## Search over thickness of a film with (110) faces for a wanted mean nearest-neighbour distance of CeS (rock salt)

For CeS (rock salt), the thickness of a film with (110) faces was sought at which the mean nearest-neighbour distance equals 2.7625 Å, within 0.0009 Å. The answer was obtained from PBEsol calculations in VASP. Calculations are restricted to the settings 5.9, 7.9, 9.9 and 11.9 Å, and no others can be run.

A first run was made at 7.9 Å and gave 2.7501 Å. Too low a value was obtained, and one run does not show which way to go. A second run at 11.9 Å gave 2.7621 Å. The search was finished after two runs: at 11.9 Å, 2.7621 Å was obtained, which meets the target of 2.7625 Å.